## Search over biaxial strain in the (0001) plane for a chosen density of SiC (R3m)

A density of 3.339 g/cm³, within 0.010 g/cm³, is targeted for SiC (R3m) by varying the biaxial strain in the (0001) plane. All runs were made in UPET 0.3.1 with PET-OMAD-S+D3(BJ). Apart from -1.2, 0, +1.2 and +2.4 %, no settings are accessible to the runs.

A first calculation was made at 0 %, giving 3.274 g/cm³.

The value so far is too low. Since stretching a crystal usually lowers its density, the next run uses −1.2 %, which gives 3.345 g/cm³. The result is close enough to the target of 3.339 g/cm³, and two runs were needed in total.